### Locating a wanted minimum direct gap among crystals that contain sodium

The task is to find which of 15 crystals that contain sodium has a minimum direct gap of 6.394 eV, to within 0.200 eV. Calculations with HSE06 in the unnamed code give the minimum direct gap of one candidate at a time. The structures we use had previously been relaxed with a different method, r2SCAN. For every candidate, the mean atomic mass is available beforehand and appears in the table below.

```
candidate   structure  mean atomic mass (u)
Na2Cu4S3         C2/m                    44
NaNbO3           P4mm                    33
NaPN2           I-42d                    20
NaGa2CuTe4      I-42m                    92
BaNa2SiS4       I-42m                    42
Na3Y2ScO6        C2/m                    32
NaAlS2          I-42d                    29
NaCoO2           R-3m                    28
NaSrIn3P4       P-43m                    64
BaNa2SiTe4      I-42m                    90
NaTi2BiO6          R3                    42
Na2BeSnS4         I-4                    38
BaNa2SiSe4      I-42m                    66
NaBiO2           R-3m                    66
NaGaSnS4          I-4                    49
```

Earlier results indicate that, within crystals that contain sodium, the minimum direct gap is mostly smaller where the mean atomic mass is higher. This trend guides the selection.

1. For the first candidate, NaSrIn3P4, the calculation gives 0.973 eV.
2. Too low, so we pick a crystal with a lower mean atomic mass. The choice is NaPN2, at 20 u, which gives 6.327 eV.

This crystal is the one the search looks for, so the search ends.